The question is at which biaxial strain in the (010) plane the density of Al4SbAsP2 (Pmm2) reaches 3.436 g/cm³, within 0.007 g/cm³. It is answered by PBEsol calculations in VASP. No settings other than -3, -2, -1 and 0 % are accessible for the runs.

A starting run at 0 % yields 3.302 g/cm³. It is known that stretching a crystal usually lowers its density. With the current value too low, the search was therefore moved to -1 %, which gave 3.347 g/cm³. Linear estimation from the last two runs points to about -3.0 %, so -3 % is used as the nearest setting. This yields 3.433 g/cm³. The result lies close enough to the target, and no further runs are needed. In total, three runs were made.